Setting strain along [0001] under uniaxial stress to reach a chosen uniaxial stress in Ti2AlC (P6_3/mmc)

This brief records a search for the strain along [0001] under uniaxial stress that brings the uniaxial stress of Ti2AlC (P6_3/mmc) to −2.395 GPa, to within 0.500 GPa, using PBEsol as implemented in the unnamed plane-wave code. The runs were restricted to -2, -1, +1 and +2 %, and no other settings can be evaluated.

The first run, at +1 %, gives 2.601 GPa. At this stage the result is too high. It is known that more stretching needs more tensile stress. The search therefore moves to −1 %, where the value is −2.693 GPa. This meets the target within the tolerance. The search concludes after two runs. An interpolation between the runs places the exact value of −2.395 GPa at approximately −0.89 %.